We want the biaxial strain in the (0001) plane at which GaAlN2 (P3m1) has a volume per atom of 11.50 Å³, within 0.03 Å³. To find it, runs are made with CHGNet 0.3.0 in the chgnet package. Only the settings 0, +1.5, +3 and +4.5 % are available for calculation.

We begin at +4.5 %, which gives 11.71 Å³. As things stand the result is too high. We know that stretching a crystal usually gives it more volume, and this points towards +1.5 %. That setting gives 11.34 Å³.

A straight line through the last two runs reaches the target at about +2.8 %. The nearest available setting is +3 %, which gives 11.51 Å³. The value lies inside the tolerance, so the search finishes with three runs.